**Screening crystals of space group P6_3/mmc for a crystal with a given minimum optical phonon frequency**

We want to find, among 10 crystals of space group P6_3/mmc, one whose minimum optical phonon frequency is 173.6 cm⁻¹ to within 3.0 cm⁻¹. Each candidate is calculated in turn with optB86b-vdW in VASP 6.6.1.

Earlier calculations give the mean nearest-neighbour distance for every candidate, as listed in the following table.

<table>
<tr><th>candidate</th><th>mean nearest-neighbour distance (Å)</th></tr>
<tr><td>WS2</td><td>2.415</td></tr>
<tr><td>Na3Bi</td><td>3.167</td></tr>
<tr><td>WSe2</td><td>2.546</td></tr>
<tr><td>TaC</td><td>2.140</td></tr>
<tr><td>InC</td><td>2.229</td></tr>
<tr><td>MoTe2</td><td>2.729</td></tr>
<tr><td>LaZnSi</td><td>2.704</td></tr>
<tr><td>MoS2</td><td>2.407</td></tr>
<tr><td>MoSe2</td><td>2.538</td></tr>
<tr><td>Si</td><td>2.357</td></tr>
</table>

For crystals of space group P6_3/mmc, a larger mean nearest-neighbour distance mostly goes with a lower minimum optical phonon frequency, as earlier results show. We use this to choose among the candidates.

The search opens with Na3Bi, whose minimum optical phonon frequency is 34.2 cm⁻¹. The value lies below the target, so the next candidate should have a smaller mean nearest-neighbour distance. We choose Si (2.357 Å) and obtain 98.3 cm⁻¹. Since the result is too low, we move to TaC, whose mean nearest-neighbour distance of 2.140 Å is smaller. Its result is 172.3 cm⁻¹. This is the crystal we wanted, and the search ended after three runs.